**Dependence of the volume per atom of In2CdSe4 (spinel) on the strain along [111] under uniaxial stress**

At what strain along [111] under uniaxial stress does the volume per atom of In2CdSe4 (spinel) come to 28.06 Å³, within 0.02 Å³? To find out, calculations were run with PET-OMat-S in UPET. Calculations are available only at the settings 0, +0.8, +1.6 and +2.4 %.

The search begins at 0 %, where the result is 27.74 Å³. At this stage the value was too low. It is known that stretching a crystal usually gives it more volume. The search therefore turned to +1.6 %, and the result was 27.95 Å³. The last two results, joined by a straight line, point to about +2.44 %. Since the nearest available setting is +2.4 %, the next run is made there. It gives 28.05 Å³. This meets the target of 28.06 Å³ within the tolerance, and the search concludes after three runs.